Using UPET with PET-OMAD-S, the elastic constant C33 is calculated for candidates from 9 crystals of space group P-4m2, one at a time, until one reaches 151.0 GPa within 3.0 GPa. Earlier calculations give the following values of mean nearest-neighbour distance for the candidates.

```
candidate  mean nearest-neighbour distance (Å)
SiGe3                                     2.42
Ga2AsP                                    2.39
Si3Ge                                     2.37
AlGa3Sb4                                  2.65
SiPb3                                     2.79
MgZnO2                                    1.97
GaBN2                                     1.70
Zn6Te4SeS                                 2.52
SiSn3                                     2.67
```

For crystals of space group P-4m2, previous results indicate that the elastic constant C33 is mostly lower where the mean nearest-neighbour distance is larger, and the search makes use of this. The search starts with Ga2AsP, which gives 106.4 GPa. This is too low, so a crystal with a smaller mean nearest-neighbour distance comes next: Si3Ge, whose mean nearest-neighbour distance is 2.37 Å. It gives 128.2 GPa. Since the result is below the target, MgZnO2 is chosen next for its smaller mean nearest-neighbour distance of 1.97 Å. Its result is 149.5 GPa. That matches the target of 151.0 GPa to within tolerance, so this crystal is the one sought, found after three runs.